A target volume per atom for ZnSnAsP (I2_12_12_1): search over the strain along [001] under uniaxial stress

The volume per atom of ZnSnAsP (I2_12_12_1) is to be brought to 23.518 Å³, within 0.010 Å³. The required strain along [001] under uniaxial stress is found by runs with PBEsol, done in VASP 6.6.1. Calculations can be carried out at -1.5, -0.75, 0, +0.75 and +1.5 %, and at no other settings.

The search is started at 0 %. The result is 23.632 Å³. The present value is too high. The side to search is set by a known relation: stretching a crystal usually gives it more volume. Accordingly -1.5 % is used. It yields 23.519 Å³. This is within the tolerance, and the search ends.